# Crystals that contain selenium: screening by effective electron mass

The question considered here is which of 9 crystals that contain selenium has an effective electron mass of 0.563 mₑ, within 0.010 mₑ. The effective electron mass is calculated for one candidate at a time with PBEsol in VASP. The table below gives, for each candidate, the minimum direct gap obtained in earlier calculations.

\begin{tabular}{lrr}
\hline
candidate & structure & minimum direct gap (eV) \\
\hline
Mg6Te5Se & Cm & 2.17 \\
ThCdSe3 & Cmcm & 0.80 \\
LaAuSe2 & Pnnm & 1.41 \\
Pb2SeSO6 & Pm & 2.92 \\
Cd5Te4Se & Imm2 & 0.49 \\
Mg7Se2S5 & I-4m2 & 2.84 \\
Cd10Se9S & Cm & 0.50 \\
Mg2HgTe2Se & I-4m2 & 0.74 \\
Cd5SeS4 & Imm2 & 0.81 \\
\hline
\end{tabular}

Earlier results for crystals that contain selenium show that those with a larger minimum direct gap mostly have a larger effective electron mass. This guides the choice of candidates.

The search begins with Cd10Se9S. Its effective electron mass is calculated to be 0.052 mₑ. This is too low, so a crystal with a larger minimum direct gap is taken next: Pb2SeSO6, whose minimum direct gap is 2.92 eV. It gives 0.563 mₑ. This crystal is the one sought, and the search concludes after two runs.